## Finding the share of Se replaced by Te that gives MgZnSe2 (P3m1) the wanted lattice parameter c

This search looks for the share of Se replaced by Te at which the lattice parameter c of MgZnSe2 (P3m1) hits 13.7376 Å to within 0.0600 Å, using PBE as implemented in VASP 6.6.1. Calculations can be done at 0, 12.5, 62.5, 87.5 and 100 %, and at no other setting.

We start at 0 % and get 13.5877 Å. Because the first run already used an extreme setting and its value was too low, the search can only move in one direction. We tried 62.5 % next, which gives 14.3566 Å. A straight line through the last two runs reaches the target at about 12 %. The nearest setting we can use is 12.5 %, and it gives 13.7591 Å. That is close enough to 13.7376 Å to count, so the search ends after three runs.